## Search over biaxial strain in the (100) plane for a specified density of In2SbAs (P-4m2)

We require the biaxial strain in the (100) plane that brings the density of In2SbAs (P-4m2) to 5.61 g/cm³ (tolerance 0.01 g/cm³). Runs were made with VASP 6.6.1 at the r2SCAN level. For this study, calculations are possible at -2.25, -1.5, -0.75 and 0 % and at no other setting.

Starting at 0 %, the value obtained is 5.56 g/cm³. The result stands too low, and stretching a crystal usually lowers its density. On that basis -1.5 % is chosen next and gives 5.67 g/cm³.

A straight line through the last two runs suggests -0.68 %. The nearest setting that can be used is -0.75 %, giving 5.62 g/cm³. The result is within tolerance of the target of 5.61 g/cm³, and the search closes here.